The search concerns Fe4Si3Ge (R3): which biaxial strain in the (0001) plane gives a volume per atom of 11.614 Å³, within 0.030 Å³? It is carried out with PBE in CP2K. Calculations are possible at 0, +1, +2 and +3 % and at no other setting.

At +3 %, the first result is 11.948 Å³. The value so far is too high. Since stretching a crystal usually gives it more volume, +2 % was run next. It gave 11.778 Å³. The last two runs, joined by a straight line, point to about +1.0 %. At +1 %, the nearest available, 11.611 Å³ is obtained. The target of 11.614 Å³ is met within the tolerance. The search is complete after three runs.